The question here is at which share of Pt replaced by Ni the density of states near the Fermi level of AgPt (WC type) reaches 0.55 states/eV per atom, within 0.01 states/eV per atom. I answered it with PBE calculations in VASP 6.6.1. Keep in mind that we can run it at 0, 5.56, 8.33 and 12.5 %, and at no other setting.

I started at 12.5 %, which gave 0.58 states/eV per atom.

The first run was at one end of the available settings, and its result came out too high. That leaves only the settings on one side, so the next run used 8.33 %, which gives 0.55 states/eV per atom. This result is close enough to 0.55 states/eV per atom, so no further runs are needed. The search took two runs in total.